# Finding the pressure that brings BaTiO3 (cubic perovskite) to a chosen shortest interatomic distance

To find where the shortest interatomic distance of BaTiO3 (cubic perovskite) comes to 2.009 Å, within 0.002 Å, we vary the pressure and calculate each setting with PBE in the unnamed code. Only the settings -2, -1, 0, 3, 7, 15, 30, 50 and 75 GPa are available for calculation.

A first calculation at 30 GPa yields 1.921 Å. The value so far is too low. Since pressure usually brings the atoms closer together, the next run moves to 7 GPa, which gives 1.983 Å. A straight line through the last two runs reaches the target at about −2.6 GPa. The nearest available setting is −2 GPa, and it gives 2.018 Å. Drawing a straight line through the two latest points puts the target near 0.3 GPa. At 0 GPa, the nearest setting we can use, the value is 2.010 Å. That is within the tolerance, so the search stops here.